### Screening crystals that contain bismuth by minimum direct gap

Among 12 crystals that contain bismuth, which has a minimum direct gap of 0.45 eV? We accept a deviation of 0.09 eV. The minimum direct gap comes from PBEsol calculations in Quantum ESPRESSO, one candidate at a time.

From earlier calculations, the candidates have these formation energies:

```
candidate	formation energy (eV/atom)
Al2Ga5BiO12 (R3)	-2.05
ScAlBi2O6 (R-3)	-2.28
KBiS2 (R-3m)	-0.84
Bi4BrNO4 (C2/m)	-0.76
BiVO4 (I4_1/amd)	-2.02
GaBiO3 (cubic perovskite)	-1.42
KTi2BiO6 (Pmm2)	-2.54
YBi2O4F (P4/mmm)	-2.21
KSn2BiO6 (P4/mmm)	-1.51
Al2Ga2Bi2Se9 (Pbam)	-0.45
Sc2GaBiO6 (Cm)	-2.51
K2TlBiCl6 (Fm-3m)	-1.37
```

A guide for crystals that contain bismuth: when the formation energy is higher, the minimum direct gap is mostly smaller. Earlier results show this. KTi2BiO6 is tried first. Its minimum direct gap is 2.98 eV. The result exceeds the target, so a higher formation energy is needed. Al2Ga2Bi2Se9 has −0.45 eV/atom and gives 0.47 eV. This crystal fits. No further candidate is needed.